Which of 9 crystals that contain tantalum has a band gap of 2.574 eV, within 0.100 eV? The band gap is calculated with AM05 in SIESTA, one candidate at a time.

Earlier calculations provide the mean nearest-neighbour distance for each candidate, as listed in the table.

```
candidate	structure	mean nearest-neighbour distance (Å)
TaNb2SbC2S2	Pmn2_1	2.35
ScTaO4	Cmmm	1.99
Cs2TaAgS4	Fddd	2.64
NaLiTaNbO6	R3	1.98
LiTaO3	R-3	1.96
TaGe	rock salt	2.60
LiTaO3	P4/mbm	2.05
TaRuWMo	F-43m	2.72
NaLiTaNbS6	R3	2.41
```

Earlier work on crystals that contain tantalum shows a trend. A larger mean nearest-neighbour distance mostly comes with a smaller band gap. The next candidate is chosen with this in mind.

1. First comes TaNb2SbC2S2. Its result is 0.000 eV.
2. Too low. The next candidate should have a smaller mean nearest-neighbour distance. LiTaO3 (R-3), at 1.96 Å, gives 4.466 eV.
3. The last two results define a straight line. It meets the target at a mean nearest-neighbour distance of about 2.13 Å. LiTaO3 (P4/mbm), at 2.05 Å, is nearest among those left. It yields 2.270 eV.
4. By a straight line through the last two results, the target needs a mean nearest-neighbour distance of about 2.04 Å. We pick ScTaO4, whose mean nearest-neighbour distance of 1.99 Å is closest. It gives 2.486 eV.

This is the answer. ScTaO4 reaches 2.486 eV and meets the target after four runs.